### A target formation energy among crystals that contain iodine

Among 13 crystals that contain iodine, we look for one with a formation energy of -1.182 eV/atom, to within 0.030 eV/atom. Each candidate is calculated in turn, with r2SCAN in VASP 6.6.1. Earlier calculations give us the mean nearest-neighbour distance of every candidate, listed below.

```
candidate   structure  mean nearest-neighbour distance (Å)
MgNiPI           Pmm2                               2.3674
CsSnI2Br       P4/mmm                               3.2647
K2TaI6          Fm-3m                               3.0637
K2SnI6          Fm-3m                               3.1464
KGeI3             R3m                               2.9388
Rb2SnI6         Fm-3m                               3.1573
MnGaS2I          P2/m                               2.5050
K2SnI6         P4/mnc                               3.0755
Pb2IN            R-3m                               2.8243
Zn6P3IBr2        P31m                               2.3746
Rb2Au2ICl5         P1                               2.5707
Bi4Se4I3Br         Pm                               2.8745
BiSI             Pnma                               2.7961
```

For crystals that contain iodine, earlier results suggest a simple rule: a larger mean nearest-neighbour distance mostly means a lower formation energy. We follow it here. Our first calculation, for MnGaS2I, gives -0.591 eV/atom. Above the target, so we choose Bi4Se4I3Br, whose mean nearest-neighbour distance of 2.8745 Å is larger, and obtain -0.589 eV/atom. The rule of thumb fails for Bi4Se4I3Br, whose result moves away from the target. The mean nearest-neighbour distance is not everything, so the search goes on. Since the result is above the target, we pick CsSnI2Br, with a larger mean nearest-neighbour distance of 3.2647 Å. Result: -1.278 eV/atom. Drawing a straight line through the two latest results, we expect the target near a mean nearest-neighbour distance of 3.2103 Å. We take Rb2SnI6 (3.1573 Å) and get -1.169 eV/atom. This crystal meets the target, and we stop after four runs.